PET-MAD-S 1.6 calculations in UPET 0.3.1 locate the biaxial strain in the (100) plane that gives TiTa4WC6 (C2/m) a density of 13.35 g/cm³, within 0.03 g/cm³. The available runs cover -2.4, -1.2, 0, +1.2 and +2.4 % and no settings in between.

We start at 0 % and obtain 13.17 g/cm³. The current result is too low, and stretching a crystal usually lowers its density. The search therefore tries -2.4 % next and obtains 13.53 g/cm³. A straight line through the last two runs reaches the target at about -1.2 %. The nearest available setting is -1.2 %, which gives 13.34 g/cm³. The result lies within the tolerance, which ends the search after three runs.